**Finding a crystal with a given band gap among crystals that contain gallium**

Which of 13 crystals that contain gallium has a band gap of 3.9 eV, to within 0.2 eV? Calculations with SCAN in GPAW, one candidate at a time, answer this. For the structures, we used geometries relaxed with PBEsol. For every candidate, the mean atomic mass is known in advance and is listed below.

```
candidate	structure	mean atomic mass (u)
Al3Ga3As4P2	Cm	54.3
GaIn3P4	P-4m2	67.3
GaAl3N4	P-43m	25.8
Ga3P2N	P3m1	47.5
GaInAsN	Pmm2	68.4
Ga3AlAs4	I-42m	67.0
Al3Ga3In2N8	Pm	39.5
Ga3Fe	P4_2/mnm	66.3
La2GaInO6	R3	55.8
Ga3InP4	I-42m	56.0
Ga2FeAu	P4/mmm	98.1
GaBP2	P3m1	35.6
GaInAsP	R3m	72.6
```

Among crystals that contain gallium, a higher mean atomic mass has mostly gone with a smaller band gap in earlier results. We use this to choose the next candidate.

The search begins with GaInAsP, giving 0.2 eV. The result is too low. Choosing a lower mean atomic mass, we take GaAl3N4, whose mean atomic mass is 25.8 u, and get 4.0 eV. This crystal is the one sought, which ends the search after two runs.